The biaxial strain in the (0001) plane at which the volume per atom of SrCuSb (P6_3/mmc) reaches 26.823 Å³, within 0.050 Å³, was determined from r2SCAN calculations performed with VASP 6.6.1. The search is limited to the values 0, +1, +2 and +3 %, at which calculations can be performed.

The search was started at +1 %, where 26.501 Å³ was found.

The value obtained so far was too low. Since stretching a crystal usually gives it more volume, the search moved to +2 %, which gave 26.850 Å³.

The deviation from the target of 26.823 Å³ is smaller than the tolerance, and the search was stopped at this point.

Exactly 26.823 Å³ would be reached at approximately +1.92 %, as estimated by interpolation between the runs.